Using MACE-MPA-0 in MACE 0.3.16, we search for the biaxial strain in the (001) plane that gives KLaSn2O6 (P4/mmm) a density of 5.95 g/cm³, within 0.01 g/cm³. At settings other than 0, +0.8, +1.6 and +2.4 %, no runs could be done.

A first run at 0 % results in 6.15 g/cm³.

Up to this point the value was too high. It is known that stretching a crystal usually lowers its density, so the search moved to +1.6 % and obtained 6.01 g/cm³.

A straight line through the last two runs reaches the target at about +2.29 %. The nearest available setting is +2.4 %, which gives 5.94 g/cm³.

The result lies close enough to 5.95 g/cm³ to count as a match, and the search stopped here.